## A worked search: transverse speed of sound across crystals of three elements

Which crystal should we pick? The candidates are 11 crystals of three elements. The goal is a transverse speed of sound of 1.7 km/s, within 0.1 km/s. We compute the transverse speed of sound of each candidate separately, with PBEsol in CP2K 2026.2.

From earlier calculations, we have the following values of volume per atom.

\begin{tabular}{lrr}
\hline
candidate & structure & volume per atom (Å³) \\
\hline
TaCoSn & half-Heusler & 17.402 \\
CaRu4Sb12 & Im-3 & 24.516 \\
LiYS2 & R-3m & 19.741 \\
HfRh3B & Pm-3m & 13.662 \\
HfTiSe4 & Pc & 22.101 \\
TiAlRu2 & Heusler & 13.809 \\
KCoO2 & R-3m & 10.947 \\
ZnCd4Te5 & R3m & 33.551 \\
LiZnP & half-Heusler & 15.353 \\
TiAlPt2 & P4/mmm & 14.601 \\
KPO3 & R3m & 17.170 \\
\hline
\end{tabular}

Here a rule from crystals of three elements helps. As the volume per atom goes up, the transverse speed of sound mostly goes down in these crystals. We choose accordingly.

1. First up: LiYS2. We get a transverse speed of sound of 3.2 km/s.
2. Too high, so the next pick has a larger volume per atom. That is ZnCd4Te5, at 33.551 Å³, and it comes out at 1.7 km/s.

The search ends here. ZnCd4Te5 comes out at 1.7 km/s, which meets the target of 1.7 km/s.